This entry tracks a search over pressure for Mo2P3F3 (Cmmm). The target is a lattice parameter c of 4.00 Å within 0.01 Å, and each run uses PBE in the unnamed code. Of all possible settings, only 0, 1.5, 3 and 6 GPa can be used in a run.

First run at 0 GPa: 4.05 Å. Current result is too high, and pressure usually shortens the lattice parameters. That points to 1.5 GPa, which comes out at 4.03 Å. Drawing a straight line through the two latest results puts the target at about 3.8 GPa, so 3 GPa is used as the nearest available setting. Result: 4.00 Å. That is within tolerance, so the search stops here.